Our goal is a crystal with a minimum direct gap of 4.435 eV, within 0.200 eV, chosen from 13 crystals that contain carbon. The calculations use PBE+D3 in Quantum ESPRESSO, and we run them for one candidate at a time.

Earlier calculations give us the volume per atom of every candidate. These values are collected in the following table.

```json
[
  {"candidate": "KZnCO3F", "structure": "P-6m2", "volume per atom (Å³)": 12.89},
  {"candidate": "SiC", "structure": "zinc blende", "volume per atom (Å³)": 10.39},
  {"candidate": "MgCO3", "structure": "R-3c", "volume per atom (Å³)": 9.50},
  {"candidate": "ZnCO3", "structure": "R-3c", "volume per atom (Å³)": 9.61},
  {"candidate": "RbZnCO3F", "structure": "P-6m2", "volume per atom (Å³)": 13.80},
  {"candidate": "BC2N", "structure": "Pmm2", "volume per atom (Å³)": 5.88},
  {"candidate": "SiSnC2", "structure": "P-4m2", "volume per atom (Å³)": 13.03},
  {"candidate": "NaZnCO3F", "structure": "P-6m2", "volume per atom (Å³)": 11.62},
  {"candidate": "SiC", "structure": "wurtzite", "volume per atom (Å³)": 10.39},
  {"candidate": "CaCO3", "structure": "R-3c", "volume per atom (Å³)": 12.47},
  {"candidate": "CdCO3", "structure": "R-3c", "volume per atom (Å³)": 11.83},
  {"candidate": "GeSiC2", "structure": "P-4m2", "volume per atom (Å³)": 11.20},
  {"candidate": "Ge2CO2", "structure": "I-4m2", "volume per atom (Å³)": 12.39}
]
```

Among crystals that contain carbon, a larger volume per atom mostly goes together with a smaller minimum direct gap, as earlier results show. This gives us a useful hint for choosing the next candidate.

We start with SiC (wurtzite), whose minimum direct gap comes out as 3.970 eV. Too low. So the next pick has a smaller volume per atom. ZnCO3, with 9.61 Å³, gives 4.630 eV. That is within the tolerance, which means we have found the crystal we wanted.